### The mean nearest-neighbour distance of MnFeBi2O6 (P4/mmm) as a function of pressure

We ask at which pressure the mean nearest-neighbour distance of MnFeBi2O6 (P4/mmm) reaches 2.0595 Å, within 0.0030 Å. PBE calculations in VASP answer this. Calculations are available only at 0, 4, 8 and 16 GPa.

The first run, at 0 GPa, gives 2.0897 Å. Because pressure usually brings the atoms closer together, a result that is too high points to 4 GPa. That setting gives 2.0739 Å.

A linear estimate from the last two runs gives about 7.6 GPa. We run at 8 GPa, the closest setting, and obtain 2.0588 Å. The result lies within the tolerance. The search ends after three runs.

Below, the runs appear in the order in which they were carried out.

```
pressure (GPa),mean nearest-neighbour distance (Å)
0,2.0897
4,2.0739
8,2.0588
```